Which of 10 crystals that contain zinc has a Young's modulus of 137.3 GPa, within 4.0 GPa? The Young's modulus is calculated with PBEsol in VASP 6.6.1, one candidate at a time.

From previous calculations, the mean nearest-neighbour distance of each candidate is as follows.

```
candidate     structure  mean nearest-neighbour distance (Å)
ZnS              P6_3mc                                 2.32
Zn2AlGa2InO8       C2/m                                 1.97
Li2MgZnAs2        P-4m2                                 2.60
ZnAlSbTe            R3m                                 2.63
Zn4Se3S           P-4m2                                 2.40
Rb2ZnNiCl6        P-3m1                                 2.60
Ba2ZnMoO6         Fm-3m                                 2.13
Zn2AlAuTe4        I-42m                                 2.64
Zn5TeSeS3          Imm2                                 2.39
Mg2ZnCdSe4         C2/m                                 2.70
```

In earlier results for crystals that contain zinc, a lower Young's modulus was mostly found together with a larger mean nearest-neighbour distance. This steers the choice.

The first crystal calculated is Zn2AlGa2InO8, giving 207.8 GPa.

Going to a larger mean nearest-neighbour distance because the value is too high: Zn4Se3S, mean nearest-neighbour distance 2.40 Å, result 78.1 GPa.

From a linear estimate the target should lie at a mean nearest-neighbour distance of about 2.20 Å. The nearest candidate still untried is Ba2ZnMoO6, at 2.13 Å, which gives 165.4 GPa.

Linear estimate from the last two results: target near a mean nearest-neighbour distance of 2.22 Å. Closest remaining candidate is ZnS (2.32 Å). Result: 90.2 GPa.

Search finished after four runs with no match. On the present results and the search rule, the mean nearest-neighbour distance wanted lies between 2.13 Å and 2.32 Å. The untried candidates all fall outside that range. Of those calculated, Ba2ZnMoO6 came closest, at 165.4 GPa.